Using PBE in VASP, we calculate the bulk modulus of 10 crystals of two elements one at a time until we find one that reaches 113 GPa within 5 GPa.

Before starting, we list the volume per atom of each candidate, which is known from earlier calculations.

| candidate | structure | volume per atom (Å³) |
|---|---|---|
| AgSb | P4/mmm | 22.902 |
| AgPd | P4/mmm | 16.448 |
| Ni3Au | Cu3Au type | 12.654 |
| FeCo3 | Cu3Au type | 11.106 |
| YTe | rock salt | 29.330 |
| Cu3Ge | Cu3Au type | 12.936 |
| InTe | I4/mcm | 33.655 |
| ZrH2 | I4/mmm | 9.200 |
| YAl3 | Cu3Au type | 19.309 |
| InCu3 | Cu3Au type | 14.446 |

For crystals of two elements, earlier results suggest that the volume per atom and the bulk modulus tend to move in opposite directions: a larger volume per atom mostly comes with a lower bulk modulus. This helps us choose among the candidates.

We start with Ni3Au, whose bulk modulus comes out as 177 GPa. This is too high, so a crystal with a larger volume per atom is chosen next: AgSb, with a volume per atom of 22.902 Å³. It gives 67 GPa. By a linear estimate from the last two results, the target should lie at a volume per atom of about 18.616 Å³. The candidate left that comes nearest is YAl3, with 19.309 Å³, and its result is 76 GPa. To raise the result, a candidate with a smaller volume per atom is selected: Cu3Ge (12.936 Å³), giving 124 GPa. If we draw a straight line through the last two results, the target falls at a volume per atom of roughly 14.396 Å³. The closest remaining candidate is InCu3, at 14.446 Å³, which yields 110 GPa. With this result inside the tolerance, we have found the crystal we were looking for.